At which pressure does the volume per atom of CuAuIBr (Pmm2) reach 25.077 Å³, within 0.100 Å³? To answer this I ran calculations with PET-OMAD-S in UPET 0.3.1. Runs are possible only at the following settings: 0, 1.5, 3, 4.5 and 6 GPa.

A first run at 0 GPa gave a value of 27.138 Å³. It is known that pressure lowers the volume per atom. As the value was too high, the next run used 3 GPa, and the result was 25.704 Å³. The last two runs, joined by a straight line, suggest about 4.3 GPa. At 4.5 GPa, the nearest setting available, the result was 25.130 Å³. With this result the target is met within the tolerance, after three runs.